Tuning the density of states near the Fermi level of Ru (hcp) by thickness of a film with (11-20) faces

The aim here is to find the thickness of a film with (11-20) faces at which the density of states near the Fermi level of Ru (hcp) reaches 1.579 states/eV per atom, within 0.005 states/eV per atom. The calculations use PBE in CP2K 2026.2. Only the settings 5.4, 6.8, 8.2 and 9.5 Å were available for the calculations.

Our first run is at 6.8 Å, and it comes out at 1.569 states/eV per atom. That is too low, and one run does not tell us which way to go, so a second run follows at 8.2 Å. It gives 1.495 states/eV per atom. The last step went the wrong way, so we go to the other side, to 5.4 Å. It gives 1.581 states/eV per atom. The result is within the tolerance, so the search is complete after three runs in total.

Below is the full list of runs from this part of the work, in chronological order.

| thickness (Å) | DOS within 0.2 eV of the Fermi level (states/eV per atom) |
|---|---|
| 6.8 | 1.569 |
| 8.2 | 1.495 |
| 5.4 | 1.581 |